**Ba2SnPbO6 (P4/mmm): solving for the strain along [110] under uniaxial stress at a wanted density**

For Ba2SnPbO6 (P4/mmm), I searched for the strain along [110] under uniaxial stress that gives a density of 7.726 g/cm³ within 0.005 g/cm³, using PET-OMAD-S in UPET. Only -1, -0.5, 0, +0.5 and +1 % can be run, and nothing in between.

At 0 % the result is 7.748 g/cm³.
The value so far is too high. Since stretching a crystal usually lowers its density, the next setting to try is +1 %, which gives 7.702 g/cm³.
A straight-line estimate through the last two runs gives about +0.48 %. Running the nearest setting, +0.5 %, yields 7.725 g/cm³.
The target was 7.726 g/cm³, and this result is within the tolerance, which ends the search.